The task is to find, among 10 crystals of space group I4/m, a crystal whose bulk modulus is 21 GPa. A deviation of 1 GPa is allowed. The calculations use PET-OMat-S+D3(BJ) in UPET, one crystal after another. Start with what is known. Earlier calculations give the following mean nearest-neighbour distances for the candidates.

| candidate | mean nearest-neighbour distance (Å) |
|---|---|
| AsF5 | 1.761 |
| In2Te5 | 2.870 |
| Cs2ZnPbBr6 | 2.881 |
| NbF5 | 1.923 |
| BiF5 | 2.039 |
| PF5 | 1.620 |
| Ga2Te5 | 2.716 |
| Cs2SrZnBr6 | 2.883 |
| TaF5 | 1.911 |
| Sc4InN5 | 2.199 |

Earlier results for crystals of space group I4/m show that those with a larger mean nearest-neighbour distance mostly have a higher bulk modulus. We use this to choose the next candidate.

Start with Ga2Te5. Its bulk modulus is 24 GPa. Too high. We move to a smaller mean nearest-neighbour distance and choose BiF5 (2.039 Å). This gives 23 GPa. The value exceeds the target. Next is NbF5, with a smaller mean nearest-neighbour distance, namely 1.923 Å. The calculation gives 22 GPa. So this is the crystal we wanted. The search took three runs.